The aim here is to find the biaxial strain in the (0001) plane at which Ga2SbAs (R3m) has a mean nearest-neighbour distance of 2.503 Å, within 0.001 Å. The calculations use PBEsol in VASP 6.6.1. The available runs cover -2.25, -1.5, -0.75 and 0 %, and nothing in between or beyond.

The search begins at -1.5 %, with a result of 2.489 Å. So far the result is too low. We know that stretching a crystal usually moves its atoms apart, so the search moves to -0.75 %. That run gives 2.496 Å.

Drawing a straight line through the last two results puts the target near 0.00 %. The nearest setting we can use is 0 %, with a result of 2.503 Å. That result is within the tolerance, which ends the search.